**A hunt through crystals of space group Pbam that contain oxygen for a given density**

We look among 15 crystals of space group Pbam that contain oxygen for a density of 4.84 g/cm³, within 0.20 g/cm³. The density is computed for a single candidate at a time, using r2SCAN in the unnamed code.

Here are the candidates with their mean atomic mass, which is already known.

| candidate | mean atomic mass (u) |
|---|---|
| Ca2Cr2O5 | 29.35 |
| Mg2SnO4 | 33.05 |
| Ca2Ir2O5 | 60.51 |
| Cd2SiO4 | 45.27 |
| Ca2SnO4 | 37.55 |
| Ca2Co2O5 | 30.89 |
| Ta2O5 | 63.13 |
| Zn2SiO4 | 31.83 |
| Al4Bi2O9 | 44.66 |
| Ca2PtO4 | 48.46 |
| HfCd2O4 | 66.76 |
| Cd2SnO4 | 58.22 |
| Ca2Mn2O5 | 30.00 |
| Pb3O4 | 97.94 |
| Nb2O5 | 37.97 |

Earlier results give a useful hint, at least for crystals of space group Pbam that contain oxygen. The mean atomic masses and densities mostly move together. So a candidate with a higher mean atomic mass likely has a higher density. Cd2SnO4 comes first. It gives 7.62 g/cm³. To bring the value down, we need a lower mean atomic mass. Ca2Cr2O5 has 29.35 u and gives 4.19 g/cm³. Fitting a straight line to the last two results gives a mean atomic mass of about 34.82 u. So Mg2SnO4 is next, at 33.05 u. Its result is 4.95 g/cm³. So the search has found its crystal. It took three runs.